Reaching a target surface energy in Al2RhRu (P4/mmm) by varying the thickness of a film with (110) faces

We want the thickness of a film with (110) faces at which Al2RhRu (P4/mmm) has a surface energy of 2.459 J/m². A deviation of up to 0.002 J/m² is acceptable. The calculations use PBEsol in the unnamed code. Runs are available only at 4.2, 6.3, 8.4 and 10.5 Å.

The starting point is 8.4 Å. There the value is 2.456 J/m².

The value lies below the target. One point does not fix the direction. So we try 4.2 Å next, which gives 2.556 J/m².

The results at 4.2 Å and 8.4 Å bracket the target. We try 6.3 Å, which lies between them. The result is 2.460 J/m².

That result is close enough to the target of 2.459 J/m². The search stops here.